# Selection of a crystal from crystals that contain antimony for a set volume per atom

To identify which of 14 crystals that contain antimony had a volume per atom of 23.5 Å³ within 0.3 Å³, the candidates were calculated individually with PBE+D3 in SIESTA. The mean atomic mass of each candidate was already known and is listed in the following table.

| candidate | mean atomic mass (u) |
|---|---|
| Ga2In2SbP3 (Cmm2) | 72.97 |
| Al5SbAs4 (Cm) | 55.64 |
| Ga3In2Sb5 (C2) | 104.76 |
| LiZnSb (P6_3mc) | 64.69 |
| Bi2Sb2Te3Se3 (C2/m) | 128.12 |
| In5SbAs4 (Cm) | 99.55 |
| BiSbTe2Se (P2_1/m) | 132.98 |
| Al4SbAsP2 (P-42m) | 45.82 |
| Ga5SbAs4 (Cm) | 77.01 |
| Ga3InSb3As (Amm2) | 95.52 |
| Al4SbAsP2 (Cm) | 45.82 |
| In4SbAs3 (P-43m) | 100.73 |
| Sb2Te3 (R-3m) | 125.26 |
| Ga2InSb2P (P3m1) | 88.13 |

For crystals that contain antimony, previous results indicated that the mean atomic mass and the volume per atom mostly rose together, those with a higher mean atomic mass having a larger volume per atom. This informed the selection. The first calculation, for Al5SbAs4, yielded 24.6 Å³. As the value exceeded the target, the next candidate was Al4SbAsP2 (P-42m), whose mean atomic mass was lower at 45.82 u. The result was 23.6 Å³. This crystal matched the target of 23.5 Å³, and the search ended after two runs.